This search looks for the biaxial strain in the (0001) plane that gives MgZnGe2O6 (R3) a volume per atom of 9.807 Å³, within 0.030 Å³. All runs use PBEsol in VASP. Only a fixed set of settings is available for runs, namely -2, -1, 0, +1 and +2 %.

We start at −1 % and get 9.729 Å³. The value so far is too low. Since stretching a crystal usually gives it more volume, the next setting to try is 0 %, and it gives 9.864 Å³. The search ends without a match. The target of 9.807 Å³ lies between the results for −1 % and 0 %, which are neighbouring settings, but neither result is within the tolerance. The closest is 0 % with 9.864 Å³. A straight line between the two results would reach the target at about −0.4 %.